# The bulk modulus of crystals that contain calcium and the choice of one crystal to match a target

We searched among 11 crystals that contain calcium for one with a bulk modulus of 133.1 GPa, within 3.0 GPa, calculating the bulk modulus of one candidate at a time with PBEsol in VASP.

From earlier calculations, the mean nearest-neighbour distance was available for all candidates, as shown here.

| candidate | structure | mean nearest-neighbour distance (Å) |
|---|---|---|
| Ca2TiMnO6 | Fm-3m | 2.03 |
| CaGe2 | CdI2 type | 2.69 |
| CaCd3F8 | Pm-3m | 2.34 |
| Ca2BiI | P3m1 | 3.11 |
| Ca3PbO | Pm-3m | 2.60 |
| CaO | rock salt | 2.39 |
| CaPd2P2 | Fmmm | 2.47 |
| BaCaF4 | R-3m | 2.41 |
| Ca3Ag3As2P | P-62m | 2.78 |
| CaMo2PbO8 | I-4 | 1.90 |
| CaCuP | P-62m | 2.63 |

The choice was guided by earlier results for crystals that contain calcium: among them, a larger mean nearest-neighbour distance mostly came with a lower bulk modulus.

The search started with Ca2TiMnO6. Its bulk modulus was 195.7 GPa.

Since the last result was too high, a candidate with a larger mean nearest-neighbour distance was taken. For BaCaF4 (2.41 Å), 71.4 GPa was obtained.

A straight line through the last two results put the target at a mean nearest-neighbour distance of about 2.22 Å. Of the remaining candidates, CaCd3F8 came nearest, at 2.34 Å, and gave 103.6 GPa.

After three runs, the search was stopped. The results gathered and the guiding rule placed the mean nearest-neighbour distance of the wanted crystal between 2.03 Å and 2.34 Å, but no remaining candidate had a value there. Of the crystals computed, CaCd3F8 came closest, with 103.6 GPa.